### VGe2Sb (R3m): biaxial strain in the (0001) plane required for a given density

Target: a density of 6.977 g/cm³ within 0.007 g/cm³ for VGe2Sb (R3m). Variable: biaxial strain in the (0001) plane. Calculations: PET-OMAD-S, UPET. Given: calculations can be carried out at -1.6, -0.8, 0, +0.8 and +1.6 % and at no intermediate or further setting.

First result, at 0 %, is 6.927 g/cm³.

Result so far: too low. Known relation: stretching a crystal usually lowers its density. Next setting accordingly: -1.6 %. Value: 6.976 g/cm³.

This is within the tolerance, and the search ends.